It was to be determined at which number of layers the band gap of SnSeS (P3m1) comes to 0.70 eV within 0.03 eV. Calculations were performed with VASP at the rev-vdW-DF2 level. Runs are available at 1, 2, 3 and 5 layers only.

At 5 layers, a value of 0.24 eV was obtained in the first run. A value below the target was obtained in the first run, which used a setting at one end of the range. The search is therefore continued on the one remaining side, with 2 layers. The result is 0.72 eV. The value of 0.72 eV at 2 layers satisfies the target. The search was ended after two runs.